I looked for the biaxial strain in the (0001) plane at which ZrNbN2 (P-6m2) has an in-plane stress of −22.248 GPa, allowing 2.000 GPa either way, and used LDA in VASP 6.6.1 for every run. Runs can be done at -3, -1.5, +1.5 and +3 % and at no other setting.

The search began at +1.5 %, with a result of 9.439 GPa. The value so far is too high. Since more stretching needs more tensile stress, I moved to −1.5 %, which gave −10.614 GPa. Following a straight line through the last two runs leads to about −3.2 %. The nearest available setting, −3 %, gave −22.445 GPa. Since this lies within the tolerance, no further runs were needed. The search took three runs in total.